### Finding the strain along [001] under uniaxial stress that gives Al3GaO6 (Cm) a set band gap

At which strain along [001] under uniaxial stress does the band gap of Al3GaO6 (Cm) come to 5.627 eV, within 0.010 eV? We find out with HSE06@PBE in GPAW. All structures are first relaxed with PBEsol. Only then do we compute the values. We restrict the search to the settings we can compute, which are -0.8, 0, +0.8 and +1.6 %.

The search starts at 0 %, with a result of 5.699 eV. The value is too high. One run does not show which way to go, so we try +0.8 %. It gives 5.652 eV. Fit a straight line to the last two points. It predicts the target at about +1.23 %. At +1.6 %, the nearest setting, we obtain 5.603 eV. We find no suitable setting. The target of 5.627 eV falls between the results for the neighbouring settings +0.8 % and +1.6 %. Both lie outside the tolerance. Of the two, +1.6 % comes closest with 5.603 eV. Interpolating in a straight line, we estimate the target at about +1.21 %.